**Search over biaxial strain in the (010) plane for a target volume per atom in VSiGe (F222)**

For VSiGe (F222), we look for the biaxial strain in the (010) plane that gives a volume per atom of 13.290 Å³ within 0.020 Å³, using LDA calculations in SIESTA. We restrict the calculations to the settings 0, +0.8, +1.6 and +2.4 %, since the setup admits no others.

At 0 %, the first calculation yields 13.148 Å³. The current value is too low. Since stretching a crystal usually gives it more volume, the search moves to +1.6 %, which gives 13.460 Å³. A straight line through the two latest runs points to about +0.73 %. The closest available setting, +0.8 %, returns 13.303 Å³. That meets the tolerance, so no further run is needed.